This page records a search among 10 crystals of space group Cm for an effective hole mass of 0.29 mₑ, within 0.01 mₑ. Each candidate is calculated in turn with PBE in GPAW. Prior to these calculations, the structures were relaxed with r2SCAN. Values of band gap, known for each candidate from previous calculations, are summarised in the following table.

| candidate | band gap (eV) |
|---|---|
| Zn2Cd3HgSe6 | 0.367 |
| Cd4TeSe2S | 0.360 |
| GaAl3As4 | 1.107 |
| Zn2Cd3HgS6 | 0.937 |
| Al2AsP | 1.463 |
| Tl3AsSeS2 | 0.996 |
| Zn2Cd3HgTe6 | 0.427 |
| Mg3Zn3Se5S | 1.714 |
| Al2InAsP2 | 1.544 |
| ZnCd9Hg2S12 | 0.886 |

Among crystals of space group Cm, a larger band gap has mostly been found together with a larger effective hole mass in earlier results. The choice of the next candidate was guided by this. A first calculation for Cd4TeSe2S yields 0.17 mₑ. The value lies below the target, and a candidate with a larger band gap is taken: ZnCd9Hg2S12 (0.886 eV), which gives 0.29 mₑ. Since the result lies within the tolerance of the target, the search among the crystals is ended here, after two runs.